# Choosing among crystals of space group P-62m by density

We search 13 crystals of space group P-62m for a density of 11.367 g/cm³, with a tolerance of 0.300 g/cm³, calculating one candidate at a time with PBEsol in GPAW.

For every candidate, the mean atomic mass is already known and is given in the following table.

| candidate | mean atomic mass (u) |
|---|---|
| NbFeB | 53 |
| CaAgGe | 74 |
| CoMoGe | 76 |
| ZrO | 54 |
| Na2Nb3TeS6 | 54 |
| ZrRuB | 68 |
| BaNaBi | 123 |
| FeMoB | 54 |
| YGaSn | 92 |
| Ru2Si | 77 |
| Ti3Ta3SiGe2 | 96 |
| Mg5Zn | 31 |
| Au6Si2C | 139 |

To guide the choice, we rely on earlier results for crystals of space group P-62m: where the mean atomic mass is higher, the density is mostly higher as well. The first candidate is Mg5Zn, whose density comes out at 2.525 g/cm³. The value lies below the target, and the next choice is therefore BaNaBi, with a higher mean atomic mass of 123 u. Its result is 5.682 g/cm³. Since the value is too low, we try Au6Si2C, whose mean atomic mass is higher at 139 u. The result is 14.061 g/cm³. Over three runs, no crystal matched. Taking the results and the search rule together, the mean atomic mass of the crystal sought ought to lie between 123 u and 139 u. No candidate left untried has a value in that range, so the search ends here. The best result was 14.061 g/cm³, for Au6Si2C.